Which biaxial strain in the (10-10) plane gives Y3ScO6 (R3) the wanted density

I looked for the biaxial strain in the (10-10) plane that brings the density of Y3ScO6 (R3) to 4.981 g/cm³, within 0.004 g/cm³, using PBEsol in VASP and trying one setting after another. The settings open to us are -0.5, 0, +0.5 and +1 %, and no other values can be run.

To begin with I tried 0 %, which gave 5.009 g/cm³.

Since the value was too high and stretching a crystal usually lowers its density, the sensible next step was +1 %. It gave 4.953 g/cm³.

A straight line through the last two runs reaches the target at about +0.50 %, and the nearest setting available is +0.5 %, which gave 4.981 g/cm³.

Since this lies within the tolerance, the search was complete after three runs.